## Which of the crystals that contain aluminium has the wanted formation energy

Using r2SCAN in the unnamed code, we calculate the formation energy of 9 crystals that contain aluminium one by one until one reaches 0.179 eV/atom, within 0.030 eV/atom.

The following table gives the known mean atomic mass of every candidate.

| candidate | mean atomic mass (u) |
|---|---|
| Al6SbP5 (P3m1) | 36.5 |
| Sc2AlGaO6 (P-6m2) | 28.3 |
| AlNiWMo (F-43m) | 91.4 |
| AlB3As2P2 (R3m) | 33.9 |
| TaAlW (P-6m2) | 130.6 |
| Nb3Al2Mo3 (R32) | 77.6 |
| ZrAlCu2 (Heusler) | 61.3 |
| Mn6AlNi (Pm-3) | 51.9 |
| Al5GaIn2As5N3 (Pm) | 53.2 |

Within crystals that contain aluminium, the formation energy has mostly been higher where the mean atomic mass is higher, according to earlier results. This rule, limited to crystals that contain aluminium, steers the choice of candidates.

1. The first candidate is Al6SbP5, with a formation energy of -0.612 eV/atom.
2. That is too low, so the next candidate has a higher mean atomic mass: ZrAlCu2, with 61.3 u. It gives -0.396 eV/atom.
3. The last two points, on a straight line, reach the target at a mean atomic mass near 127.3 u. The nearest candidate still untried is TaAlW (130.6 u), which gives 0.186 eV/atom.

This is close enough to 0.179 eV/atom, so this crystal is the answer to the search.